Which of 14 crystals that contain tin reaches a density of 6.492 g/cm³, within 0.300 g/cm³? Each candidate is calculated in turn with PBEsol in GPAW. For all candidates, the mean atomic mass is known in advance:

| candidate | structure | mean atomic mass (u) |
|---|---|---|
| GeSnTe4 | I-4 | 116.96 |
| Sn2P | I4_1/amd | 89.46 |
| Si3Sn2C | Imm2 | 55.61 |
| TaSnPbC | P3m1 | 129.72 |
| Zn2CdSn | F-43m | 90.47 |
| CuAg2Sn | Heusler | 99.50 |
| Ta6SnPb | Pm-3 | 176.45 |
| CsSnCl3 | cubic perovskite | 71.59 |
| SiGe7Sn4 | P3m1 | 84.28 |
| Sn5PbC6 | P3m1 | 72.73 |
| GeSn3C2 | P3m1 | 75.46 |
| ZrSnSe4 | I-4 | 87.64 |
| Sr4Ca4GeSn3 | Pm | 78.30 |
| Li2MgSnSe2S2 | Pc | 47.37 |

Among crystals that contain tin, a higher mean atomic mass has mostly come with a higher density in earlier results, which guides the selection.

The first candidate is Zn2CdSn, with a density of 7.582 g/cm³.

Too high. Moving to a lower mean atomic mass, the next candidate is Sr4Ca4GeSn3 (78.30 u), which gives 3.962 g/cm³.

A straight line through the two latest results suggests a mean atomic mass near 86.81 u. The remaining crystal closest to it is ZrSnSe4 (87.64 u), with a result of 4.833 g/cm³.

This result is too low, so a crystal with a higher mean atomic mass is taken next: Sn2P, with a mean atomic mass of 89.46 u. It gives 6.518 g/cm³.

This is the crystal in question, and no further candidates need be examined.